The question is which share of Br replaced by Cl brings the formation energy of CsSnBr3 (Pnma) to −1.3834 eV/atom, within 0.0070 eV/atom. Runs with PBEsol in GPAW are used to find it. Only the settings 0, 16.7, 58.3, 91.7 and 100 % are accessible in the calculations.

A first calculation is made at 58.3 %. It yields −1.4358 eV/atom. Since the value is too low and one run gives no direction, the next run is at 16.7 %. It yields −1.3797 eV/atom. This value is within the tolerance. The search ends after two runs.